This search looked for a crystal among 12 crystals of space group Pm-3m whose density was 6.96 g/cm³ to within 0.20 g/cm³. Each candidate was calculated separately with WC in Quantum ESPRESSO 7.5. Values of mean atomic mass, available in advance for all candidates, are listed here.

| candidate | mean atomic mass (u) |
|---|---|
| La3InO | 109.5 |
| Y3TlC | 96.6 |
| Sr4SeO3 | 59.7 |
| Hf3TaC4 | 95.6 |
| Sc3TlC | 70.3 |
| Sc3SnC | 53.1 |
| ScGe4Sn3 | 86.5 |
| Sc3PbC | 70.8 |
| Ca3SiO | 32.9 |
| LaRh3B | 91.7 |
| La3ScO | 95.5 |
| Sc3InN4 | 38.2 |

Among crystals of space group Pm-3m, a higher mean atomic mass had mostly gone with a higher density in earlier results, and the choice was guided by this.

The first candidate was La3InO, with a density of 7.21 g/cm³.

To bring the value down toward the target, Y3TlC was taken next for its lower mean atomic mass of 96.6 u. The result was 6.96 g/cm³.

This crystal met the tolerance, and the search ended with it. In total, two runs were made.